### Search over thickness of a film with (001) faces for a target minimum direct gap of MgO (rock salt)

The target is a minimum direct gap of 3.58 eV for MgO (rock salt), with a tolerance of 0.01 eV. The setting varied is thickness of a film with (001) faces, and each point is calculated with PBE in VASP. The accessible settings are limited to 4.3, 6.4, 8.5 and 10.6 Å.

A first calculation at 6.4 Å returns 3.43 eV.

The result falls short of the target. A run at 10.6 Å shows which way to move, giving 3.57 eV. The tolerance is met, and the search concludes.